**Selecting from crystals that contain tin by effective electron mass**

Target: an effective electron mass of 0.51 mₑ, within 0.02 mₑ, among 14 crystals that contain tin. Candidates are computed one by one using PBE in GPAW. The table lists the band gap of each candidate, taken from earlier calculations.

| candidate | structure | band gap (eV) |
|---|---|---|
| HfSi2SnO8 | P-1 | 2.60 |
| BaCaTiSnO6 | I-4 | 2.71 |
| SnTe2O6 | Pa-3 | 3.29 |
| SiGe2SnO8 | P1 | 2.94 |
| HfTi2SnO8 | Imm2 | 1.82 |
| NaSnBr2F | P4/mmm | 0.41 |
| HfSiSn2O8 | C2 | 3.12 |
| Cs2SnBr6 | Fm-3m | 1.46 |
| Ba2TiSnO6 | Fm-3m | 2.70 |
| HfGe2SnO8 | I-4m2 | 2.10 |
| CaSn2PbO6 | I-42m | 1.44 |
| Cs2CdSnI6 | P4/m | 0.72 |
| GeSnO4 | Pmmm | 0.41 |
| Mg3ZnGe2Sn2N8 | P1 | 1.39 |

Earlier results show that, for crystals that contain tin, the effective electron mass is mostly larger when the band gap is larger. This guides which candidate comes next.

Starting with BaCaTiSnO6, the effective electron mass comes out as 0.67 mₑ.

Above the target, hence HfTi2SnO8 next, whose band gap of 1.82 eV is smaller. Result: 0.79 mₑ.

HfTi2SnO8 took the value further from the target despite its band gap, so the rule of thumb has limits here. We continue. Since the value is too high, we pick NaSnBr2F with its smaller band gap (0.41 eV) and obtain 0.51 mₑ.

This lies close enough to the target of 0.51 mₑ, which makes this crystal the answer.